### Looking through crystals that contain silver for the required formation energy

I have 12 crystals that contain silver to choose from, and I want one with a formation energy of −0.554 eV/atom within 0.070 eV/atom. I compute the formation energy for one candidate at a time, with PBE+U in VASP 6.6.1. The mean atomic mass of each candidate is already known and is listed below.

| candidate | structure | mean atomic mass (u) |
|---|---|---|
| Ni2Ag2O3 | P2_12_12_1 | 54 |
| RbCrAgO3 | Pnma | 49 |
| FeCuAgO2 | Pnma | 52 |
| BaVAgF6 | P-31c | 46 |
| FeNi2Ag3O6 | C2/m | 49 |
| LiNi6Ag2F18 | P321 | 34 |
| NaNiAgO2 | Cmc2_1 | 44 |
| CrFeAgF6 | P4_2nm | 37 |
| NaCrAg4O4 | Pmmn | 57 |
| Gd3Ag4Ge4 | Immm | 109 |
| V2CrAg3O6 | C2/m | 48 |
| Cr3AlAg4O8 | C2/m | 46 |

To choose the next candidate, I relied on earlier results for crystals that contain silver: in these, a higher mean atomic mass mostly comes with a higher formation energy.

1. Starting with LiNi6Ag2F18, I get −2.107 eV/atom for the formation energy.
2. The value is too low. So the next pick is NaCrAg4O4, whose mean atomic mass is higher, at 57 u. It gives −0.842 eV/atom.
3. The value is below the target. I therefore chose Gd3Ag4Ge4, with its higher mean atomic mass of 109 u, and got −0.517 eV/atom.

I therefore ended the search here, since this is the crystal I set out to find.